Exercise: which of 11 crystals of two elements has a Young's modulus of 84.75 GPa, within 3.00 GPa? The Young's modulus is calculated with vdW-DF-C09 in SIESTA, one candidate at a time.

From earlier calculations, each candidate has a known mean nearest-neighbour distance. The table gives them.

```
candidate,structure,mean nearest-neighbour distance (Å)
PtSe2,CdI2 type,2.544
In2Te5,I4/m,2.887
AlP,wurtzite,2.382
K2Se,antifluorite,3.288
Ge3C,P3m1,2.145
LaAg,CsCl type,3.221
BiSb,R3m,3.030
LaAu,CsCl type,3.189
Li3As,Fm-3m,2.659
MgSe,zinc blende,2.593
GaP,wurtzite,2.375
```

Among crystals of two elements, a larger mean nearest-neighbour distance mostly goes with a lower Young's modulus. This is known from earlier results, and it guides our choice. The search begins with LaAg, which gives 37.88 GPa. This is too low. So we pick a crystal with a smaller mean nearest-neighbour distance: MgSe, with 2.593 Å. It gives 42.59 GPa. The value is below the target. The next candidate should have a smaller mean nearest-neighbour distance. We take Ge3C, whose mean nearest-neighbour distance is 2.145 Å. The result is 121.21 GPa. Fit a straight line to the last two results. The target then lies at a mean nearest-neighbour distance of roughly 2.353 Å. So we take GaP, whose mean nearest-neighbour distance is 2.375 Å. It gives 121.99 GPa. For GaP the value moved the wrong way. The rule of thumb fails here. The mean nearest-neighbour distance alone does not decide the result. We continue. We are too high. A crystal with a larger mean nearest-neighbour distance should help. PtSe2 has 2.544 Å and gives 84.82 GPa. So this is the crystal we wanted. The search took five runs.